### Control of the mean nearest-neighbour distance of VAlC2 (P3m1) through the biaxial strain in the (0001) plane

I searched for the biaxial strain in the (0001) plane at which the calculated mean nearest-neighbour distance of VAlC2 (P3m1) equals 1.9528 Å within 0.0020 Å. All runs used PBE in VASP. Only a fixed set of settings could be run, namely -1, 0, +1 and +2 %.

The starting point was 0 %, where the value came out as 1.9387 Å. The last result was too low, and because stretching a crystal usually moves its atoms apart, the following run used +2 %. It returned 1.9643 Å. From a straight line through the previous two runs, I estimated about +1.1 %. The nearest setting available was +1 %, where the value came out as 1.9515 Å. This is within the tolerance, so the search ended there after three runs.